### Matching a set value of band gap in a screen of crystals that contain tin

The aim was to identify, among 14 crystals that contain tin, a crystal whose band gap equals 3.69 eV to within 0.10 eV. Calculations at the WC level were run with PySCF for one candidate at a time. Structural relaxation had been performed with r2SCAN before the calculations reported here.

The mean atomic mass was available for every candidate in advance and is tabulated below.

```
candidate           mean atomic mass (u)
Nb6AlSn (Pm-3)                     87.89
ZrSnPb2O6 (Amm2)                   72.03
BaAg2SnS4 (I222)                   75.00
SiGeSnPb5 (P222)                  156.93
La10Sn6ICl (P-31m)                125.76
Si5GeSnPb (Cm)                     67.37
Hf2SiSnO8 (I-4m2)                  52.65
AuSn4 (Ccce)                      134.36
SnS (Pnma)                         75.38
SiSn (I2_12_12_1)                  73.40
Ba2ZrSnO6 (Fm-3m)                  58.06
CsSnI2Cl (P4/mmm)                 108.17
PtSn (NiAs type)                  156.90
CsSnBr2Cl (P4/mmm)                 89.38
```

In earlier results for crystals that contain tin, candidates with a higher mean atomic mass mostly showed a smaller band gap. The search is directed accordingly. ZrSnPb2O6 was calculated first, yielding a band gap of 2.18 eV. A result below the target was obtained, so Hf2SiSnO8 was selected, having a lower mean atomic mass of 52.65 u. The calculation gave 3.62 eV. This crystal is therefore the one that was sought, and the search is ended.